Goal: among 9 crystals that contain nickel, one with a longitudinal speed of sound of 6.150 km/s, within 0.070 km/s. The longitudinal speed of sound is calculated per candidate with PET-OMat-S in UPET. Previous calculations provide the mean nearest-neighbour distance of each candidate. The table lists them.

| candidate | structure | mean nearest-neighbour distance (Å) |
|---|---|---|
| CoNiW2Si8 | P2/m | 2.33 |
| Co2Ni2Ru | R-3m | 2.49 |
| Co3Ni2Si10 | C2/m | 2.31 |
| CdNiTe2 | Cm | 2.59 |
| Co2NiRhRu | Cm | 2.52 |
| Ga2Ni3Sn2 | C2/m | 2.47 |
| AlCoNi | I4mm | 2.46 |
| Ni3PtAs8 | R-3 | 2.41 |
| FeNi4Pd2 | C2/m | 2.50 |

Among crystals that contain nickel, a larger mean nearest-neighbour distance has mostly gone with a lower longitudinal speed of sound in earlier results. The search uses this to choose candidates.

We start with Co2Ni2Ru and obtain a longitudinal speed of sound of 5.885 km/s. This is too low, so the next candidate has a smaller mean nearest-neighbour distance: Ga2Ni3Sn2, with 2.47 Å. It gives 4.294 km/s. The rule of thumb fails for Ga2Ni3Sn2, whose result moved away from the target. Since the mean nearest-neighbour distance is not the only factor, we keep searching. We need a higher value and therefore a smaller mean nearest-neighbour distance. The next candidate, Co3Ni2Si10 (2.31 Å), yields 6.826 km/s. A straight line through the last two results puts the target at a mean nearest-neighbour distance of about 2.35 Å. Of those left, CoNiW2Si8 comes nearest (2.33 Å), and it gives 6.136 km/s. The search ends with this crystal, which meets the target after four runs.